### Finding the biaxial strain in the (0001) plane that gives MoSe2 (P6_3/mmc) the wanted band gap

Which biaxial strain in the (0001) plane gives MoSe2 (P6_3/mmc) a band gap of 0.79 eV, within 0.01 eV? Calculations with LDA in CP2K settle this. The workflow accepts only -3, -2, -1 and 0 % as settings, so the answer has to come from this list.

At 0 %, the first calculation yields 0.75 eV.

We begin at the edge of the range and get a value that is too low. This leaves one direction open, so we continue with -1 % and obtain 0.79 eV. This meets the target of 0.79 eV within the tolerance, which ends the search after two runs.